I searched 14 crystals of three elements for an effective hole mass of 1.28 mₑ, allowing 0.10 mₑ either way, calculating one candidate at a time with LDA in Quantum ESPRESSO.

Earlier calculations give the band gap for all candidates. I list them below.

| candidate | band gap (eV) |
|---|---|
| Ba3CaO8 (R-3) | 2.6 |
| RbLaO2 (R-3m) | 3.2 |
| Li2GeN2 (I4/mmm) | 1.1 |
| MgHF (half-Heusler) | 4.1 |
| Zn4Te3Se (P-43m) | 1.0 |
| ZrHf3O8 (C2/m) | 3.8 |
| InBO3 (R-3c) | 3.2 |
| ZnCdSe2 (P-4m2) | 0.7 |
| MgSn2Br6 (P-31m) | 1.5 |
| AlGa3P4 (R3m) | 1.4 |
| SiSe2O6 (P2_1/c) | 4.2 |
| Zn4SeS3 (P3m1) | 1.6 |
| ZrSiO4 (Pmmn) | 2.5 |
| AlGaO3 (C2/m) | 3.4 |

I chose candidates using a trend from earlier results for crystals of three elements. Within this group, a larger band gap is mostly accompanied by a larger effective hole mass.

I started with MgSn2Br6, whose effective hole mass came out as 0.46 mₑ.

That is too low, so I moved to a crystal with a larger band gap: ZrSiO4, at 2.5 eV. It gave 1.14 mₑ.

Following a straight line through the last two results leads to a band gap of about 2.7 eV. I ran Ba3CaO8, the nearest remaining candidate at 2.6 eV, and obtained 1.26 mₑ.

With this result within the tolerance, the search is over after three runs, and this is the crystal I was after.